At which strain along [11-20] under uniaxial stress does the density of LiAsF6 (R-3) come to 3.375 g/cm³, within 0.004 g/cm³? We find out with PBEsol in Quantum ESPRESSO 7.5. Our data set gives results at -3, -2, -1 and 0 % only.

The first run, at 0 %, gives 3.318 g/cm³. Physics points the way here: stretching a crystal usually lowers its density. With the value too low, we pick -1 %. The result is 3.345 g/cm³. We draw a straight line through the last two results. It hits the target near -2.1 %. We run at -2 %, the closest setting, and get 3.375 g/cm³. This is close enough. We end the search here.